For Sr2HfRuO6 (C2/m), we search for the biaxial strain in the (100) plane that gives a volume per atom of 13.013 Å³ within 0.040 Å³. The runs use PBE in SIESTA 5.4.2. Calculations are available only at -2, -1, 0, +1 and +2 %.

At 0 %, the result is 13.211 Å³.

The current result is too high. It is known that stretching a crystal usually gives it more volume. The search therefore moves to −1 %, which gives 13.017 Å³. The result lies within the tolerance. The search ends after two runs.